To find at which biaxial strain in the (100) plane the mean nearest-neighbour distance of Si3Sn2 (Imm2) comes to 2.4432 Å, within 0.0010 Å, we ran calculations with PBEsol in VASP. Calculations can be run only at the following settings: -1, -0.5, 0, +0.5 and +1 %.

A first run at 0 % gives 2.4546 Å. So far the result is too high. It is known that stretching a crystal usually moves its atoms apart, and this points to -1 % as the next setting. That run gives 2.4428 Å. This meets the tolerance, and no further runs are needed. Interpolation between the runs puts the exact value of 2.4432 Å at about -0.966 %.